### Search among tin-doped crystals by substitution energy

Among 16 tin-doped crystals, the aim is a substitution energy of 2.903 eV within 0.100 eV. Candidates are calculated one after another with SevenNet-l3i5 in SevenNet.

The table below lists the change in volume per atom of each candidate, taken from earlier calculations.

```
candidate   crystal structure                      defect  change in volume (%)
NbAl6Mo                P4/mmm  Sn-doped, cell of 32 atoms                 1.532
InAlN2                  I-42d  Sn-doped, cell of 32 atoms                 0.374
AlInSbP                   R3m  Sn-doped, cell of 28 atoms                 2.924
Cs3Sb2Br9               P-3m1  Sn-doped, cell of 28 atoms                -0.818
MgNi4S8                  R-3m  Sn-doped, cell of 26 atoms                 6.189
Hf2TiMoSi4                 Pm  Sn-doped, cell of 32 atoms                 2.247
AlGaIn2O6               P-6m2  Sn-doped, cell of 30 atoms                 0.549
V3Al3N8                    R3  Sn-doped, cell of 28 atoms                 2.946
PbS                 rock salt  Sn-doped, cell of 32 atoms                -0.481
Zr2CuSb3                P-4m2  Sn-doped, cell of 24 atoms                 0.271
Al5GaN6                    Cm  Sn-doped, cell of 24 atoms                 4.681
GaIn3P4                  Amm2  Sn-doped, cell of 32 atoms                 1.589
MgGeP2                  I-42d  Sn-doped, cell of 32 atoms                 2.078
InTlSe2                I4/mcm  Sn-doped, cell of 32 atoms                 0.672
Ti3WSi8                  Amm2  Sn-doped, cell of 48 atoms                 1.239
GaCuS2                  I-42d  Sn-doped, cell of 32 atoms                 1.917
```

For tin-doped crystals, earlier results point to a trend: a larger change in volume per atom mostly comes with a higher substitution energy. The choice of candidates follows it.

Starting with Sn-doped Hf2TiMoSi4, the calculation gives 2.163 eV. For Sn-doped AlInSbP, chosen for its larger change in volume per atom of 2.924 % after a result that was too low, the calculation gives 0.808 eV. Against the rule of thumb, Sn-doped AlInSbP moved the result away from the target. Clearly the change in volume per atom is not the only factor, and the search goes on. With the value below the target, Sn-doped Al5GaN6 is tried next for its larger change in volume per atom of 4.681 %. The result is 4.609 eV. The next candidate, Sn-doped V3Al3N8, has a smaller change in volume per atom (2.946 %), as the last result was too high. It gives 2.844 eV. The target of 2.903 eV is met within the tolerance by this crystal, and no further candidates are needed.